The question is at which pressure the lattice parameter a of VO2 (P4_2/mnm) reaches 4.5222 Å, within 0.0030 Å. I answer it with r2SCAN calculations in the unnamed code. I can run the calculations only at the following settings: 0, 2.5, 5 and 10 GPa.

I start at 0 GPa. The result is 4.5404 Å. So far the value is too high. It is known that pressure usually shortens the lattice parameters. I therefore choose 2.5 GPa as the next setting and obtain 4.5241 Å. This is close enough to 4.5222 Å, so no further run is needed.